The aim is to find the share of Ge replaced by Si at which the density of BaAlGe (P-6m2) reaches 4.142 g/cm³, within 0.040 g/cm³. This is determined from MACE-MPA-0 calculations in MACE 0.3.16. Only the following settings can be computed: 0, 33.3, 66.7 and 100 %.

The initial run is at 33.3 %. It gives 4.374 g/cm³. Since the result is too high and the direction of change is unknown from one point, a run at 66.7 % is added. It yields 4.139 g/cm³. The result lies close enough to the target of 4.142 g/cm³, so no further run is needed. An interpolation between the runs puts the exact value of 4.142 g/cm³ at about 66.3 %.